# A search among crystals that contain ruthenium for a chosen formation energy

Among 14 crystals that contain ruthenium, which one has a formation energy of -0.4055 eV/atom to within 0.0700 eV/atom? We calculate the formation energy with PBEsol in Quantum ESPRESSO, taking one candidate at a time.

Earlier calculations provide the mean nearest-neighbour distance of every candidate. These values are collected in the following table.

```
candidate    structure  mean nearest-neighbour distance (Å)
FeRuSi4           R-3m                               2.3174
NiCuRu            Imm2                               2.5183
RbScRu2O6        I-42m                               2.0427
Ti4NbRuC3N3         Pm                               2.0913
TiAlNiRu          P4mm                               2.5532
CoNiRu            C2/m                               2.4539
AlCd2Ru             Pm                               2.6092
PtRu3            P-6m2                               2.6373
Ru2O3             R-3c                               2.0100
BaRu2As2        I4/mmm                               2.6187
NiRuSi4           R-3m                               2.3518
LaRu3Si2        P6/mmm                               2.5553
LiScRu2O6        I-42m                               1.9865
CuRu2Sn        Heusler                               2.6561
```

Earlier results for crystals that contain ruthenium show that those with a larger mean nearest-neighbour distance mostly have a higher formation energy. We use this to guide the choice among the candidates.

We begin with LiScRu2O6, whose formation energy comes out at -1.6435 eV/atom. We are below the target, so a crystal with a larger mean nearest-neighbour distance comes next. For NiCuRu, with 2.5183 Å, the value is 0.2424 eV/atom. If the value changed linearly with the mean nearest-neighbour distance, the target would lie at about 2.3356 Å. Of the candidates still open, NiRuSi4 (2.3518 Å) is the closest, and it gives -0.4050 eV/atom. This time the target is met. NiRuSi4 gives -0.4050 eV/atom, found after three runs.